The task is to find the strain along [0001] under uniaxial stress at which the band gap of GaAlP2 (P3m1) reaches 2.270 eV, within 0.009 eV. Calculations with HSE06@PBE in GPAW 26.7.0 answer it. Relaxation of the structures was done first, with PBEsol. The search is limited to -2, -1, 0, +1 and +2 %. Runs cannot be made at any other setting.

A first calculation at 0 % gives 2.224 eV. The value is below the target. One run does not show which way to go. So a second run is made at -2 %, giving 2.305 eV. The last two runs define a straight line. It meets the target near -1.1 %. The run is made at -1 %, the nearest setting, and gives 2.272 eV. That is close enough to 2.270 eV. No further runs are needed.